At which pressure does the volume per atom of Cs3LuBr6 (Fm-3m) come to 42.94 Å³, within 0.20 Å³? We answer this with r2SCAN calculations in VASP 6.6.1. Runs are possible only at 0, 0.5, 1 and 1.5 GPa.

The first result, at 0 GPa, is 45.59 Å³.

So far the result is too high, and pressure lowers the volume per atom. The search therefore moves to 1 GPa, giving 42.88 Å³.

This is close enough to the target, and the search ends after two runs.